### Dependence of the density of Nb2Ru9Mo (P4/mmm) on the biaxial strain in the (110) plane and choice of a working point

We look for the biaxial strain in the (110) plane that brings the density of Nb2Ru9Mo (P4/mmm) to 11.95 g/cm³ within 0.03 g/cm³, calculating with PBE in Quantum ESPRESSO. We can perform runs at -4.5, -3, -1.5 and 0 %, but at no other settings.

We begin at 0 %, which yields 11.31 g/cm³.
So far the result is too low. It is known that stretching a crystal usually lowers its density. The search therefore continues with -3 %, and the calculation returns 11.76 g/cm³.
Assuming a straight-line dependence through the last two runs, the target would be met at about -4.3 %. At -4.5 %, the nearest available setting, the result is 11.95 g/cm³.
With this the target of 11.95 g/cm³ is met within the tolerance, and the search is complete.